The question here is what biaxial strain in the (0001) plane brings the mean nearest-neighbour distance of Pt3Se5S (P3m1) to 2.4861 Å, to within 0.0020 Å. Calculations with PBE+D3(BJ) in GPAW answer it. The settings we could run are -2, -1, 0, +1 and +2 %. Nothing in between was computed.

Run 1 at +1 % comes out at 2.5106 Å. Stretching a crystal usually moves its atoms apart. Given that the value is too high, -1 % is the sensible next setting, and it gives 2.4947 Å. A linear estimate gives about -2.1 %. The closest available setting is -2 %, with 2.4874 Å. Close enough to the target of 2.4861 Å. Done after three runs.

The table below lists every run so far, oldest first.

```
strain (%)  mean nearest-neighbour distance (Å)
1                                        2.5106
-1                                       2.4947
-2                                       2.4874
```